Which of 12 crystals of space group I-4m2 has a volume per atom of 24.404 Å³, within 0.600 Å³? The volume per atom is calculated with LDA in CP2K, one candidate at a time. The mean atomic mass of each candidate is already known and is listed below.

\begin{tabular}{lr}
\hline
candidate & mean atomic mass (u) \\
\hline
Al2GaSb3 & 81 \\
B3SbAs2 & 51 \\
Al2InAsP2 & 51 \\
Al2GaSb2P & 66 \\
Al3Ga2P5 & 38 \\
GaIn2N3 & 57 \\
In2CuPSe2 & 80 \\
Hg3Pb2Se5 & 141 \\
Cd5Se2S3 & 82 \\
AlSb2P3 & 61 \\
AlIn2Sb2As & 96 \\
MgTi2Ga & 47 \\
\hline
\end{tabular}

Earlier results for crystals of space group I-4m2 show that those with a higher mean atomic mass mostly have a larger volume per atom. This guides the choice.

The calculation for MgTi2Ga, the first candidate, yields 16.206 Å³. Since the value is too low, the search moves to a higher mean atomic mass. Cd5Se2S3, with 82 u, gives 25.617 Å³. By a linear estimate from the last two results, the target corresponds to a mean atomic mass near 77 u. In2CuPSe2, with 80 u, is the closest remaining candidate and gives 24.078 Å³. This is the crystal sought. The search ends after three runs.